Target: a maximum zone-centre phonon frequency without LO shift of 503 cm⁻¹ for MgZnO2 (R3m), to within 1 cm⁻¹, by varying the biaxial strain in the (0001) plane. Calculations were done with MACE-MPA-0 in MACE 0.3.16. Calculations can only be run at the following settings: 0, +0.5, +1 and +1.5 %.

Starting at 0 %, we obtain 516 cm⁻¹. Starting from an extreme setting gave a value above the target. That leaves only the settings on one side, and +0.5 % comes next, at 511 cm⁻¹.

A straight line through the last two runs reaches the target at about +1.30 %. The nearest available setting is +1.5 %, which gives 503 cm⁻¹. That falls within the tolerance, which ends the search after three runs.